For CoPd (P3m1), the mean nearest-neighbour distance is to be brought to 2.5717 Å, within 0.0010 Å, by choice of biaxial strain in the (11-20) plane. Each run is a calculation with MEAM in LAMMPS. The calculations are restricted to the settings -1, 0, +1 and +2 %.

At +1 %, the first run yields 2.5803 Å.
The value so far is too high. Since stretching a crystal usually moves its atoms apart, the next run uses −1 %. It gives 2.5550 Å.
A straight line through the last two runs reaches the target at about +0.3 %. The nearest available setting is 0 %, which gives 2.5713 Å.
The result lies within the tolerance, and the search stops here, after three runs.